### Candidates among crystals of space group P-4m2 for a chosen minimum direct gap

This entry records a search among 9 crystals of space group P-4m2 for one with a minimum direct gap of 1.86 eV, within 0.20 eV. Candidates are calculated one after another with PBEsol, using Quantum ESPRESSO.

The candidates and their volume per atom, taken from earlier calculations, are shown below.

<table>
<tr><th>candidate</th><th>volume per atom (Å³)</th></tr>
<tr><td>AlGaIn2P4</td><td>22.643</td></tr>
<tr><td>Cd2TeSe</td><td>31.213</td></tr>
<tr><td>ZrHf3O8</td><td>10.951</td></tr>
<tr><td>ZnCdSe2</td><td>25.155</td></tr>
<tr><td>CsMgAgSe2</td><td>30.196</td></tr>
<tr><td>YAl2Ga3N6</td><td>12.003</td></tr>
<tr><td>Hf3SnO8</td><td>11.082</td></tr>
<tr><td>AlB3N4</td><td>6.906</td></tr>
<tr><td>ZrHfO4</td><td>10.991</td></tr>
</table>

In earlier results for crystals of space group P-4m2, those with a larger volume per atom have mostly had a smaller minimum direct gap. This trend, which holds for crystals of space group P-4m2, is used to guide the choice.

The first candidate is CsMgAgSe2, with a minimum direct gap of 0.57 eV.

This is too low, so a crystal with a smaller volume per atom is tried next: AlGaIn2P4, whose volume per atom is 22.643 Å³. It gives 1.25 eV.

The result falls short of the target, so a crystal with a smaller volume per atom is needed. YAl2Ga3N6, with 12.003 Å³, gives 1.74 eV.

That matches the target of 1.86 eV, and the search stops after three runs.